Searching among crystals of four elements for a chosen band gap

Goal: find which of 9 crystals of four elements has a band gap of 0.85 eV, within 0.08 eV. We calculate the band gap one candidate at a time with LDA in CP2K. Each candidate comes with a known mean atomic mass, as follows:

```
candidate   structure  mean atomic mass (u)
CaGeSnO5         C2/c                    39
CdCu2SnSe4      I-42m                    84
Ga2InBiSb2       P3m1                   118
AlGa3Bi3As       Pmm2                   117
Zn2SiGeSe6         R3                    71
InSbTe2Se         R3m                   114
MgZnCdS3       C222_1                    50
SiGe2SnO8        C2/m                    35
Zn2SiGeAs4         Pc                    66
```

The choice follows a trend from earlier results: in crystals of four elements, the mean atomic mass and band gap mostly move in opposite directions, so a higher mean atomic mass points to a smaller band gap.

The calculation for Ga2InBiSb2, our first pick, gives 0.00 eV.

Below target, so a lower mean atomic mass is next: CdCu2SnSe4 (84 u) gives 0.00 eV.

The result lies below the target. Next is MgZnCdS3, whose mean atomic mass is lower (50 u), and it yields 1.84 eV.

The linear estimate from the last two results points to a mean atomic mass near 68 u. The closest remaining candidate is Zn2SiGeAs4, at 66 u. Result: 0.64 eV.

The search ends with no match after four runs. Judging by the results and the guiding rule, the wanted mean atomic mass lies between 50 u and 66 u, but the untried candidates offer nothing there. The best result remains 0.64 eV for Zn2SiGeAs4.